## Candidates among crystals of space group I-4m2 for a specified mean nearest-neighbour distance

This brief looks among 10 crystals of space group I-4m2 for one with a mean nearest-neighbour distance of 2.4434 Å, with a tolerance of 0.0300 Å. Runs use PET-MAD-S 1.6 in UPET 0.3.1, one candidate at a time. Known values of the mean atomic mass for the candidates:

| candidate | mean atomic mass (u) |
|---|---|
| SiGe5 | 65 |
| Al2Ga3N5 | 33 |
| LaNb2AgO7 | 50 |
| Al3Sb2P | 59 |
| In5As4P | 90 |
| GaB2P3 | 31 |
| LuSc2AlN4 | 43 |
| AlSb | 74 |
| In5Sb4As | 114 |
| ZnHg4S5 | 103 |

Within crystals of space group I-4m2, earlier results link a higher mean atomic mass to a larger mean nearest-neighbour distance in most cases. I let this steer the search. The first candidate is LuSc2AlN4, and its mean nearest-neighbour distance comes out as 2.1542 Å. The result is below the target. Next is SiGe5, whose mean atomic mass is higher at 65 u. It gives 2.4327 Å. This is the crystal I was looking for, so the search ends here.